Adjusting the thickness of a film with (110) faces to obtain the required band gap in InN (zinc blende)

Using VASP with PBE, a series of runs is made to locate the thickness of a film with (110) faces at which the band gap of InN (zinc blende) matches 0.38 eV to within 0.04 eV. Runs may be carried out at 3.6, 7.1, 10.7 and 14.3 Å, and at no other settings.

A first calculation at 3.6 Å returns 1.14 eV. The first run was made at one end of the range of settings, and its value came out too high. Only settings on one side of it therefore remain, so 7.1 Å was run next, giving 0.61 eV. Continuing in the same direction, since the last step did not go far enough, a run at 10.7 Å gives 0.40 eV. With this the target of 0.38 eV is met to within tolerance, and no further runs are needed.